Which of 9 crystals of space group Cm has an estimated Vickers hardness of 5.0 GPa, within 0.2 GPa? We calculate the estimated Vickers hardness one candidate at a time with PET-OMAD-S in UPET 0.3.1.

Earlier calculations give the bulk modulus of each candidate. They are listed below.

```
candidate    bulk modulus (GPa)
Al6SbAs4P                 66.10
Al3In2Sb2P3               61.31
In4SbAsP2                 54.37
Al4SbAsP2                 68.91
Ga2In3As5                 56.57
Al3Ga3Sb2P4               68.75
AlGa2BN4                 210.63
Si8SnC3                  124.39
Ga4In2As3P3               65.70
```

We use a trend from earlier results for crystals of space group Cm: where the bulk modulus is higher, the estimated Vickers hardness is mostly higher. For Si8SnC3, the first candidate, the estimated Vickers hardness is 11.7 GPa. Above target. In4SbAsP2 has a lower bulk modulus, 54.37 GPa, and gives 3.8 GPa. The linear estimate is a bulk modulus of about 65.01 GPa. The closest remaining candidate is Ga4In2As3P3, at 65.70 GPa, which gives 5.3 GPa. From the last two results, a straight line gives about 63.43 GPa for the bulk modulus. We take Al3In2Sb2P3 (61.31 GPa) and get 4.5 GPa. Across four runs, the search did not reach its goal. The data and the guiding rule place the wanted bulk modulus between 61.31 GPa and 65.70 GPa. There is no untried candidate in that interval. The nearest value was 5.3 GPa, for Ga4In2As3P3.